### Finding the biaxial strain in the plane normal to [001] that gives TiO2 (anatase) a chosen shortest interatomic distance

For TiO2 (anatase) we are looking for the biaxial strain in the plane normal to [001] that gives a shortest interatomic distance of 1.886 Å, with a tolerance of 0.002 Å. The calculations use PBEsol in the unnamed plane-wave code. The settings we can run are -4.24, -3.66, 0 and +0.75 %, and those are the only ones available to us.

A first run at 0 % gives 1.928 Å.
The result is too high. It helps to recall that stretching a crystal usually moves its atoms apart. Following that, we try -4.24 %, which gives 1.880 Å.
A straight line through the last two runs reaches the target at about -3.71 %. The nearest setting we can use is -3.66 %, and it gives 1.886 Å.
That falls within the tolerance, so we are done.